For 9 crystals with the fluorite structure, the task is to find one whose elastic constant C12 equals 53 GPa within 5 GPa, by calculating the elastic constant C12 of single candidates in MACE with MACE-MPA-0. For each candidate, the volume per atom has been obtained in earlier calculations. These values are listed here.

```
candidate,volume per atom (Å³)
PtSn2,23.5
HgSn2,29.8
RuSi2,15.3
CoSi2,13.0
SnO2,11.0
HgF2,15.2
CdF2,13.8
AuSb2,26.7
AuSn2,26.2
```

Earlier results for crystals with the fluorite structure show that those with a larger volume per atom mostly have a lower elastic constant C12. This is used to guide the choice of candidates. The search begins with PtSn2, giving 59 GPa. To bring the value down, the search moved to a larger volume per atom: AuSn2, with 26.2 Å³, gave 54 GPa. This crystal reproduces 53 GPa within the tolerance and is therefore the one that was looked for.